### Dependence of the Young's modulus of ZnSe (zinc blende) on share of Zn replaced by Mg

We sought the share of Zn replaced by Mg at which the Young's modulus of ZnSe (zinc blende) reaches 77 GPa within 2 GPa, using PBEsol calculations in VASP 6.6.1. Calculations are available only at the following settings: 0, 25, 50, 75 and 100 %.

The search started at 25 % with a result of 63 GPa.

The result is too low. Because one run does not reveal the trend, a further calculation at 50 % was carried out, giving 53 GPa.

Since the last step increased the deviation, we turned to the other side, at 0 %, which gives 76 GPa.

The result is within the tolerance, so no further runs were required.